I wanted one of 8 crystals of space group I-4m2 with a basal-plane lattice thermal conductivity at 300 K of 18 W/(m K), within 1 W/(m K). The candidates were calculated one by one with PET-OMAD-S+D3(BJ) in UPET 0.3.1.

Here are the candidates with their known mean atomic mass:

| candidate | mean atomic mass (u) |
|---|---|
| Al2InSb2As | 81.2 |
| Al2BAs3 | 48.3 |
| ZnCd2Te3 | 112.2 |
| Al2GaSb2As | 73.7 |
| Al2GaAs3 | 58.1 |
| TiGeO4 | 30.7 |
| ZnCd2S3 | 64.4 |
| ZnCd2Se3 | 87.9 |

What helps here is that, in earlier results for crystals of space group I-4m2, a higher mean atomic mass has mostly come with a lower basal-plane lattice thermal conductivity at 300 K. So the mean atomic mass can guide which one to check. First up: ZnCd2Te3, with a basal-plane lattice thermal conductivity at 300 K of 5 W/(m K). Since the result is below the target, I picked a crystal with a lower mean atomic mass, ZnCd2Se3 with 87.9 u, and got 5 W/(m K). The value falls short, so the search moves to a lower mean atomic mass. Al2GaSb2As, with 73.7 u, comes out at 23 W/(m K). Drawing a straight line through the previous two points, the target should be near a mean atomic mass of 77.6 u. The nearest remaining candidate is Al2InSb2As, at 81.2 u, which gives 10 W/(m K). After four runs, I have to report that the search came up empty. The results and the search rule both point to a mean atomic mass somewhere between 73.7 u and 81.2 u, and there's no untried candidate in that interval. Al2GaSb2As's value of 23 W/(m K) was the nearest we got.